Problem: at which strain along [0001] under uniaxial stress does the density of BaBiO3 (R-3) reach 8.067 g/cm³, within 0.006 g/cm³? We answer this with calculations using SCAN+rVV10 in VASP. Only the settings -3, -2, -1 and 0 % are available for the calculations.

We begin at 0 %. The result is 7.956 g/cm³. We have a value that is too low. It is known that stretching a crystal usually lowers its density. That points the search toward -1 %. With -1 % we obtain 7.992 g/cm³. We draw a straight line through the last two results. It meets the target near -3.1 %. We run at -3 %, the closest setting, and get 8.067 g/cm³. The result agrees with the target 8.067 g/cm³ within the tolerance. We stop after three runs.